The task is to find the biaxial strain in the (111) plane at which the density of Mn2FeCo (F-43m) reaches 8.05 g/cm³, within 0.02 g/cm³. We answer this with PBE calculations in the unnamed code. The settings we are able to run are -2, -1, 0, +1 and +2 %, and no others.

At 0 %, our first calculation gives 8.17 g/cm³. It helps to remember that stretching a crystal usually lowers its density. Our value is too high, so +2 % is the next setting on the right side, and it gives 7.93 g/cm³.

The linear estimate from the last two runs is about +1.0 %. At +1 %, the nearest available setting, we get 8.05 g/cm³. That is close enough to 8.05 g/cm³, and the search ends after three runs.